For HfO2 (rutile) we set out to find the biaxial strain in the (001) plane at which its mean nearest-neighbour distance reaches 2.057 Å, within 0.001 Å, by calculation with PBEsol in CP2K. Our runs are restricted to -0.8, 0, +0.8 and +1.6 %, which means any answer must come from among these points.

We began at 0 % and obtained 2.071 Å.

Since stretching a crystal usually moves its atoms apart, and the value found so far was too high, the search shifted to -0.8 %, where the result was 2.057 Å.

This lies within the tolerance, so the search ended here after two runs.